This brief records a search among 16 sheets that contain tin for a minimum direct gap of 3.3 eV (tolerance 0.1 eV). Each candidate is calculated in turn with GPAW 26.7.0 at the PBEsol level. The table below lists the mean nearest-neighbour distance of each candidate, taken from previous calculations.

| candidate | mean nearest-neighbour distance (Å) |
|---|---|
| HfSnN2Cl2 | 2.309 |
| Sn4BrN4Cl3 | 2.287 |
| CdSnBi2S6 | 2.553 |
| TiSnSe2S2 | 2.494 |
| CdSnSb2S6 | 2.447 |
| HgSnSe2 | 2.670 |
| Ge5SnTe3Se3 | 2.621 |
| ZrSn2S6 | 2.553 |
| SnPbSeS | 2.654 |
| Ge5SnSe3S3 | 2.464 |
| CdGeSn2O4 | 2.093 |
| Hf3SnSe7S | 2.623 |
| ZnSnO2 | 2.048 |
| SnBiSbSe4 | 2.870 |
| Ge5SnSe3O3 | 2.094 |
| ScSnSbSe4 | 2.774 |

Among sheets that contain tin, a larger mean nearest-neighbour distance has in earlier results mostly gone together with a smaller minimum direct gap. The search makes use of this tendency. The search starts with CdSnSb2S6, and the result is 1.2 eV. Since the value falls short of the target, the next candidate has a smaller mean nearest-neighbour distance. This is ZnSnO2 (2.048 Å), which yields 3.3 eV. This candidate satisfies the target within the tolerance, which completes the search after two runs.